Target: a band gap of 7.613 eV for KF (rock salt), with a tolerance of 0.070 eV. We vary the pressure and calculate each case with AM05 in SIESTA. Only 0, 5, 10 and 15 GPa are possible settings for a run here.

Run one, at 0 GPa: 6.185 eV. The first run used a setting at the end of the range. Its result was too low. Only settings on one side remain. The next run uses 10 GPa. It gives 7.270 eV. A straight line through the last two runs reaches the target at about 13.2 GPa. The nearest available setting is 15 GPa, and it gives 7.621 eV. That is inside the tolerance. No further runs are needed.